This search determines the share of Cd replaced by Zn that gives BeCdTeSe (P3m1) a density of 5.456 g/cm³ within 0.010 g/cm³. Each run is a PBEsol calculation in Quantum ESPRESSO. No runs can be made at settings other than 0, 33.3, 66.7 and 100 %.

Starting at 100 %, the result is 5.260 g/cm³.
Starting from an extreme setting gave a value that is too low. That leaves settings on one side only, and the next run, with 33.3 %, gives 5.398 g/cm³.
From a straight line through the two latest points, the target lies at about 5 %. At 0 %, the nearest setting, the result is 5.452 g/cm³.
This run is within the tolerance. No further settings are tried.

All runs are summarised below in order of execution.

| share replaced (%) | density (g/cm³) |
|---|---|
| 100 | 5.260 |
| 33.3 | 5.398 |
| 0 | 5.452 |